Search among 13 crystals that contain aluminium for a band gap of 7.01 eV within 0.08 eV, calculating one candidate at a time with GLLB-SC in GPAW. Relaxation of the structures was done earlier, with r2SCAN.

Candidates and their known mean atomic mass:

| candidate | mean atomic mass (u) |
|---|---|
| AlIn2N3 (Cc) | 49.8 |
| Y2Sc3Al3N8 (Cm) | 31.6 |
| AlGa3As3P (Cm) | 61.5 |
| AlInHgTe2S2 (C2) | 94.5 |
| Al3InAs4 (Pm) | 61.9 |
| Al2BSb3 (I-4m2) | 71.7 |
| Al2CdSe4 (I-4) | 68.9 |
| Ga3AlAs4 (I-42m) | 67.0 |
| AlBN2 (Pmn2_1) | 16.5 |
| ZnAlInTe2S2 (C2) | 75.2 |
| AlIn2P3 (P3m1) | 58.3 |
| Al2GaInN4 (Cm) | 36.8 |
| Al2GaAs3 (I-4m2) | 58.1 |

The choice is guided by earlier results for crystals that contain aluminium: where the mean atomic mass is higher, the band gap is mostly smaller. First candidate: AlIn2N3, band gap 1.64 eV. The value lies below the target, and a candidate with a lower mean atomic mass is taken: AlBN2 (16.5 u), which gives 6.96 eV. This crystal lies within tolerance of the target, and the search is complete.